This memo records a search for the thickness of a film with (100) faces at which Zn5Te4Se (I-4) has a minimum direct gap of 2.06 eV, within 0.04 eV, using PBE in CP2K. Structures: relaxed in advance with PBEsol, not with the method used for these values. Calculations can be carried out for 4.7, 9.5, 14.2 and 18.9 Å only, and at no other setting.

At 9.5 Å, the first result is 1.37 eV.

With the value too low and no direction yet known, the next setting is 4.7 Å. Result: 2.05 eV. The target of 2.06 eV is met at 4.7 Å, with 2.05 eV.